This part of the data set looks for a crystal among 11 crystals that contain aluminium whose effective hole mass is 2.120 mₑ, to within 0.060 mₑ. Candidates are calculated one after the other with PBE+D3(BJ) in Quantum ESPRESSO 7.5. Structural relaxation was done in a separate, earlier step with PBEsol, and the values here were computed on the resulting structures.

Earlier calculations give the minimum direct gap of each candidate, and these values are listed in the following table.

\begin{tabular}{lr}
\hline
candidate & minimum direct gap (eV) \\
\hline
Al5GaN6 (P31m) & 3.768 \\
Al2GaP3 (P3m1) & 2.105 \\
Al2GaP2N (Imm2) & 0.829 \\
AlGaSbAs (R3m) & 0.414 \\
Al2GaInO6 (R3) & 3.419 \\
AlGaIn2O6 (R3) & 2.245 \\
AlN (wurtzite) & 4.165 \\
Al3InO6 (R3) & 3.814 \\
AlGa4In2P7 (Imm2) & 1.368 \\
Al2CuAgSe4 (I-4) & 0.977 \\
Al2InP3 (P3m1) & 1.907 \\
\hline
\end{tabular}

For crystals that contain aluminium, earlier results show that the minimum direct gap and the effective hole mass mostly rise together, with a larger minimum direct gap usually meaning a larger effective hole mass. This pattern guided which candidates were tried.

1. For Al2CuAgSe4, the first crystal tried, the result is 0.364 mₑ.
2. The result is too low. A crystal with a larger minimum direct gap is chosen next, namely Al3InO6, with 3.814 eV, and the calculation gives 2.129 mₑ.

This crystal is therefore the one the search was looking for, found after two runs.